The task is to find which of 11 crystals of three elements comes to a minimum direct gap of 1.2 eV, allowing 0.2 eV. The candidates are calculated with mBJ in VASP, one at a time. For the relaxation of the crystal structures, PBE was used, a different method from the one behind these values.

The mean atomic mass of each candidate is already known and is listed in the table below.

```
candidate  structure  mean atomic mass (u)
GaBiO3      P6_3/mmc                    65
AlB2N3          Imm2                    15
SiGeS4           I-4                    38
LiAg3I4         C2/m                   105
Ag3BiSe3         R3c                   110
NaLuO2      I4_1/amd                    57
AgPS3           C2/m                    47
Al2SiO5         Pnnm                    20
B3Sb2As         P3m1                    58
ZrHfO4        P4/mmm                    56
Zr3TiSe8        Amm2                    79
```

For crystals of three elements, previous calculations suggest that a higher mean atomic mass usually goes together with a smaller value of the minimum direct gap. The search made use of this trend.

The first candidate is AgPS3, and its minimum direct gap comes out as 2.2 eV.

Since the result is above the target, a crystal with a higher mean atomic mass is chosen next. This is B3Sb2As, whose mean atomic mass is 58 u, and it gives 1.1 eV.

With this value inside the tolerance, this crystal is the one that was looked for.